Biaxial strain in the (100) plane as a handle on the density of LuScSi2O7 (C2)

We look for the biaxial strain in the (100) plane at which LuScSi2O7 (C2) has a density of 4.839 g/cm³, within 0.010 g/cm³, using PBEsol in the unnamed code. Keep in mind that runs can be done only at 0, +1.2, +2.4 and +3.6 %.

Starting at 0 %, we get 4.911 g/cm³. So far the result is too high, and stretching a crystal usually lowers its density. That points to +2.4 % as the next setting. It gives 4.781 g/cm³. A linear estimate from the last two runs puts the target near +1.3 %. We run at +1.2 %, the closest setting available, and get 4.845 g/cm³. That is within the tolerance, which ends the search after three runs.

Here is the full list of runs, kept in the order in which they were made.

| strain (%) | density (g/cm³) |
|---|---|
| 0 | 4.911 |
| 2.4 | 4.781 |
| 1.2 | 4.845 |